Screening of crystals that contain tellurium for a target Debye temperature

From 13 crystals that contain tellurium, a crystal with a Debye temperature of 241.9 K, within 5.0 K, was sought. Each candidate was calculated individually with SevenNet-l3i5 in SevenNet. Values of the mean nearest-neighbour distance from earlier calculations are given for all candidates in the table that follows.

```json
[
  {"candidate": "Ca2TiTeO6", "structure": "C2/m", "mean nearest-neighbour distance (Å)": 2.076},
  {"candidate": "La4Te3N2", "structure": "Pnnm", "mean nearest-neighbour distance (Å)": 2.688},
  {"candidate": "ZnCdHg2Te4", "structure": "I-42m", "mean nearest-neighbour distance (Å)": 2.759},
  {"candidate": "Cd7Te2Se2S3", "structure": "Imm2", "mean nearest-neighbour distance (Å)": 2.646},
  {"candidate": "TaTeF2", "structure": "P4/mmm", "mean nearest-neighbour distance (Å)": 2.222},
  {"candidate": "Cu2HgSnTe4", "structure": "Aem2", "mean nearest-neighbour distance (Å)": 2.657},
  {"candidate": "Cd4Te2SeS", "structure": "Amm2", "mean nearest-neighbour distance (Å)": 2.689},
  {"candidate": "SnPbTeO2", "structure": "I4mm", "mean nearest-neighbour distance (Å)": 2.425},
  {"candidate": "MnCdTe2", "structure": "P4/mmm", "mean nearest-neighbour distance (Å)": 2.995},
  {"candidate": "Zn4TeSeS2", "structure": "Pm", "mean nearest-neighbour distance (Å)": 2.428},
  {"candidate": "Pb2TeS", "structure": "P4/mmm", "mean nearest-neighbour distance (Å)": 3.149},
  {"candidate": "Cd6Te3Se2S", "structure": "Cm", "mean nearest-neighbour distance (Å)": 2.703},
  {"candidate": "Zn2Cd2Te2SeS", "structure": "Amm2", "mean nearest-neighbour distance (Å)": 2.556}
]
```

Earlier results for crystals that contain tellurium showed that those with a larger mean nearest-neighbour distance mostly had a lower Debye temperature. This guided the choice of candidates. The search began with Ca2TiTeO6, which gave 526.6 K. As the last result was too high, the search moved to a larger mean nearest-neighbour distance and took MnCdTe2 (2.995 Å), giving 205.0 K. The next candidate, Cd6Te3Se2S, was chosen for its smaller mean nearest-neighbour distance of 2.703 Å, because the previous value was too low. It gave 161.1 K. The rule of thumb failed for Cd6Te3Se2S, whose result lay further from the target. The mean nearest-neighbour distance alone was therefore not decisive, and the search went on. Since the value fell short of the target, the next candidate had a smaller mean nearest-neighbour distance. This was Zn4TeSeS2 (2.428 Å), which gave 243.8 K. This value agreed with the target of 241.9 K within the tolerance, and the crystal was taken as the one sought.